### Screening crystals that contain gallium for a target formation energy

To find a formation energy of −1.48 eV/atom within 0.10 eV/atom among 16 crystals that contain gallium, we calculated the candidates one at a time with PBEsol in Quantum ESPRESSO. The mean nearest-neighbour distance of every candidate is already known from earlier calculations:

| candidate | structure | mean nearest-neighbour distance (Å) |
|---|---|---|
| GaTlP2 | R3m | 2.4159 |
| ScGaN2 | P-6m2 | 2.0406 |
| LiGa2Ru | Heusler | 2.5897 |
| Al2GaN3 | Cmc2_1 | 1.8993 |
| YScGaN3 | Imm2 | 2.1901 |
| Ca4GaSb | R-3m | 3.0706 |
| Al3GaAs2P2 | P3m1 | 2.3957 |
| Al2GaInSe6 | P-3m1 | 2.5213 |
| MgGaN | P4/nmm | 1.9551 |
| GaIn3As2P2 | P3m1 | 2.5170 |
| GaAlAs2 | I-42d | 2.4554 |
| GaInN2 | P3m1 | 1.9943 |
| GaAsO3 | R3m | 1.8405 |
| GaInF6 | R-3 | 1.9213 |
| Ga2In5SbAs6 | R3m | 2.5787 |
| Ba2VGaO6 | Fm-3m | 2.0876 |

The choice is guided by earlier results for crystals that contain gallium, where the formation energy is mostly higher when the mean nearest-neighbour distance is larger.

We start with MgGaN, which gives −0.56 eV/atom. The result is above the target, so the next candidate should have a smaller mean nearest-neighbour distance. GaAsO3, with 1.8405 Å, comes out at −1.50 eV/atom. That fits, so the search stops with this crystal.